## Identifying, among crystals of space group R-3c, a crystal with a given minimum direct gap

The question is which of 8 crystals of space group R-3c has a minimum direct gap of 3.214 eV, within 0.100 eV. The minimum direct gap is calculated with r2SCAN+rVV10 in VASP, one candidate at a time. The underlying structures are those obtained from an earlier relaxation with PBE. The table below gives the known mean atomic mass of every candidate.

| candidate | mean atomic mass (u) |
|---|---|
| CaCO3 | 20.02 |
| CdCO3 | 34.48 |
| Al2O3 | 20.39 |
| MgCO3 | 16.86 |
| LiNbO3 | 29.57 |
| Sc2O3 | 27.58 |
| LiBiO3 | 52.78 |
| ZnCO3 | 25.08 |

For crystals of space group R-3c, earlier calculations indicate that the minimum direct gap is mostly smaller where the mean atomic mass is higher. The search made use of this.

The initial candidate, ZnCO3, has a calculated minimum direct gap of 5.072 eV.

This is too high, so a crystal with a higher mean atomic mass is taken next: LiNbO3, with a mean atomic mass of 29.57 u. It gives 2.880 eV.

Drawing a straight line through the last two points suggests a mean atomic mass of roughly 28.89 u, and Sc2O3, at 27.58 u, is the closest candidate left. Its value is 4.797 eV.

The search ended without a match. Taken together, the results and the rule that guided the search place the sought crystal at a mean atomic mass between 27.58 u and 29.57 u, yet none of the remaining candidates falls within that interval. The closest value obtained was that of LiNbO3, at 2.880 eV.